At which pressure does Bi2Sb2Se3S3 (R3m) reach a volume per atom of 25.20 Å³, within 0.10 Å³? PBE+D3(BJ) calculations in VASP 6.6.1 answer this. The available settings are 0, 1, 2, 3 and 4 GPa, and no others.

At 0 GPa: 25.87 Å³. Pressure lowers the volume per atom. With the value too high, the search moves to 2 GPa, which gives 24.74 Å³. A straight line through the last two runs reaches the target near 1.2 GPa. The nearest available setting, 1 GPa, gives 25.24 Å³. The target of 25.20 Å³ is met within the tolerance, and the search stops here.

The table lists every run above in order of execution.

| pressure (GPa) | volume per atom (Å³) |
|---|---|
| 0 | 25.87 |
| 2 | 24.74 |
| 1 | 25.24 |